Finding the thickness of a film with (001) faces at which In (bcc) reaches a target work function

For In (bcc), the aim is to find the thickness of a film with (001) faces at which the work function comes to 3.637 eV, within 0.020 eV, using PBE calculations in Quantum ESPRESSO. Within this work, runs are possible at 5.7, 9.5, 13.3 and 17.1 Å and at no other settings.

At 9.5 Å, the first run yields 3.818 eV.

This is too high, and a single run does not show which way to go, so a second run is made at 17.1 Å. It gives 3.645 eV. Here the tolerance is met, and the search stops after two runs in total.